This search varies the strain along [010] under uniaxial stress for Al5GaP6 (Cm). The target band gap is 1.752 eV, within 0.010 eV. Each run is a calculation with r2SCAN in the unnamed plane-wave code. The structures used here come from a relaxation with PBEsol. That step came first. The choice of setting is limited to -2.4, -1.6, -0.8 and 0 %.

The first run, at -2.4 %, gives 1.674 eV. The first run used a setting at one end of the range. Its value was too low. Only settings on one side remain. The next run uses -1.6 %. It gives 1.756 eV. This is within the tolerance. The search ends. Exactly 1.752 eV lies at about -1.639 %, interpolated between the runs.